### The pressure that gives Ti3V2N5 (R-3m) a chosen mean nearest-neighbour distance

Runs with PBEsol in VASP determine the pressure at which Ti3V2N5 (R-3m) has a mean nearest-neighbour distance of 2.0320 Å, within 0.0020 Å. Only the settings 0, 5, 10, 15 and 20 GPa are available for this search.

A first run at 15 GPa returns 2.0403 Å. So far the result is too high, and pressure usually brings the atoms closer together. The next run therefore uses 20 GPa and yields 2.0315 Å.

This meets the target: 20 GPa gives 2.0315 Å, after two runs. An interpolation between the runs puts the exact value of 2.0320 Å near 19.72 GPa.